## Si3Ge3N8 (Pm): lattice parameter b as controlled by share of Ge replaced by Zr

Target: a lattice parameter b of 3.1609 Å ± 0.0090 Å for Si3Ge3N8 (Pm). The setting varied is share of Ge replaced by Zr, and each run is a PET-MAD-S 1.6 calculation in UPET. The available settings are limited to 0, 33.3, 66.7 and 100 %.

A first calculation at 66.7 % returns 3.0916 Å. This is too low, and a single run does not show which direction to take, so a second run is made at 33.3 %. It gives 3.0422 Å.

That moved away from the target. Going the other way, to 100 %, yields 3.1603 Å. That lies close enough to 3.1609 Å, and the search stops after three runs.